Which of 10 crystals of four elements has an effective electron mass of 1.982 mₑ, within 0.080 mₑ? The effective electron mass is calculated with PBE in GPAW, one candidate at a time.

Earlier calculations supply the minimum direct gap for all candidates, which are listed here.

```
candidate     structure  minimum direct gap (eV)
Zr3SiGe2O12          P2                      4.5
Y2TaNbO8             P2                      3.8
Ba3Ta2CdO9        P-3m1                      3.6
Zn2Cd4Te3Se3         Cm                      0.5
CaMgNCl           I-4m2                      1.3
Cs2AgSbBr6        Fm-3m                      1.9
Rb3NaMg4F12       Im-3m                      6.7
Al2Ga4Sb3P3       P-4m2                      0.3
Sr2HfPbO6          Pmm2                      1.2
Ba2SrSn3O9        P-3m1                      0.8
```

The choice rests on earlier results for crystals of four elements, in which a larger minimum direct gap mostly comes with a larger effective electron mass. Y2TaNbO8 comes first. Its effective electron mass is 3.629 mₑ. Too high, so the search moves to a smaller minimum direct gap. Zn2Cd4Te3Se3, at 0.5 eV, gives 0.060 mₑ. The last two results, joined by a straight line, suggest a minimum direct gap of about 2.3 eV. Among the remaining crystals, Cs2AgSbBr6 at 1.9 eV is closest. It gives 0.271 mₑ. That lies below the target. Choosing a larger minimum direct gap leads to Ba3Ta2CdO9, at 3.6 eV, which gives 0.971 mₑ. No untried candidate has a minimum direct gap between 3.6 eV and 3.8 eV, which is where the results so far and the search rule put the wanted crystal. The search therefore stops. Its closest result was 0.971 mₑ, for Ba3Ta2CdO9.